For In3As2P (Pmm2), I want the share of As replaced by Sb that puts the formation energy at -0.3240 eV/atom, within 0.0060 eV/atom. The runs use r2SCAN in the unnamed plane-wave code. The available settings are 0, 25, 50, 75 and 100 %, and I have no runs between them.

The first run, at 100 %, gives -0.2483 eV/atom.

At the extreme setting used first, the computed value is too high. The remaining settings lie on a single side, and 50 % is taken next. It gives -0.3110 eV/atom.

That moved in the right direction but fell short, so the next run is at 25 %, further on, with -0.3399 eV/atom.

No setting meets the tolerance. The target of -0.3240 eV/atom lies between the results for 25 % and 50 %, which are neighbours, but neither is close enough. The closest is 50 % with -0.3110 eV/atom, and a straight line between the two results reaches the target at about 39 %.